Density of Ga3SbAs2 (Imm2) as a function of biaxial strain in the (100) plane

The task for Ga3SbAs2 (Imm2) is to find the biaxial strain in the (100) plane that brings its density to 5.236 g/cm³, within 0.010 g/cm³, using PBE calculations in VASP. Only -3, -2, -1 and 0 % are available as settings for the runs.

Starting point 0 % yields 5.165 g/cm³.
With the value too low and the fact that stretching a crystal usually lowers its density, −1 % is the next setting to run. It yields 5.241 g/cm³.
Close enough to 5.236 g/cm³. Done after two runs.
An exact 5.236 g/cm³ would lie at roughly −0.93 %, by interpolation between the runs.